# Search over pressure for a set band gap in AlGaBN3 (P3m1)

Runs with PBE in Quantum ESPRESSO 7.5 are used to pin down the pressure at which the band gap of AlGaBN3 (P3m1) equals 3.33 eV, to within 0.01 eV. Runs can only be done at 0, 1.5, 3, 4.5 and 6 GPa. Nothing in between is available.

First run at 0 GPa: 3.20 eV.

As the opening run used the end-most setting and the result was too low, the search can only go one way from here. 3 GPa gave 3.29 eV.

By a linear estimate the target sits at about 4.3 GPa, so the next run is at the nearest available setting, 4.5 GPa. Result: 3.33 eV.

That is within the tolerance of the target, so the search stops here after three runs.